For NaLaZr2O6 (I-42m), the biaxial strain in the (001) plane is sought at which the strain normal to the plane comes to −1.36 %, with a tolerance of 0.20 %. The runs are SevenNet-0 calculations performed in SevenNet 0.13.0. Calculations can be carried out only at -3, -1.5, +1.5 and +3 %.

The search begins at −3 %, where the value is 2.00 %. The current value is too high. It is known that a crystal that is stretched in a plane usually gets thinner across it. The search therefore moves to −1.5 %, which yields 0.94 %.

A straight line through the last two runs reaches the target at about +1.8 %. The nearest available setting, +1.5 %, gives −0.86 %. From a linear estimate based on the last two runs, the target lies at about +2.3 %. The next run is therefore made at +3 %, the nearest available setting, and gives −1.63 %. Neither +1.5 % nor +3 % gives a result within the tolerance, although they are neighbouring settings and the target, −1.36 %, lies between their results. The closest result is −1.63 %, for +3 %. A linear estimate places the target at about +2.5 %.